Among 12 crystals that contain tantalum, the aim is to find a crystal with a mean nearest-neighbour distance of 2.090 Å, within 0.020 Å. Each candidate is calculated in turn, using PBEsol in GPAW.

The following table lists the known mean atomic mass of each candidate.

```
candidate      structure  mean atomic mass (u)
Zr2TaC3             Immm                 66.57
TaAlO4              C2/m                 45.32
TaBrO2            P4/mmm                 73.21
TaFePb2O6           Pmma                 74.72
TaNbP2                C2                 83.95
Ta2NbP3            P-62m                 91.29
Ta3Nb3Al2           Pmm2                109.44
Ta2W              I4/mmm                181.91
TaNbIr4Mo2Si4         Pm                112.25
TaNbVC3             P3m1                 60.14
TaNbAs2             R-3m                105.92
TaWCN                R3m                 97.70
```

Since, among crystals that contain tantalum, the mean nearest-neighbour distance has mostly been larger where the mean atomic mass is higher, the workflow takes this into account when choosing the next candidate. Starting the search, TaNbIr4Mo2Si4 is calculated first and gives 2.441 Å. Since the result lies above the target, a crystal with a lower mean atomic mass is taken next: TaBrO2, at 73.21 u, which gives 2.104 Å. The result matches the target of 2.090 Å within the tolerance, so the search stops with this crystal.